**Finding the pressure that gives SiGeO4 (Cmmm) a chosen lattice parameter a**

Our question: at what pressure does the lattice parameter a of SiGeO4 (Cmmm) reach 6.0502 Å, within 0.0030 Å? We answer it with PBEsol calculations in VASP 6.6.1. The answer must come from the settings we can actually run. Those are 0, 1.5, 3 and 6 GPa, and only those.

We start at 0 GPa. The result is 6.0622 Å. So far the value is too high. Since pressure usually shortens the lattice parameters, the search moves to 1.5 GPa. That run gives 6.0487 Å. That is within the tolerance, so the search ends. We can go one step further on paper. Interpolating between runs, 6.0502 Å exactly would come at about 1.33 GPa.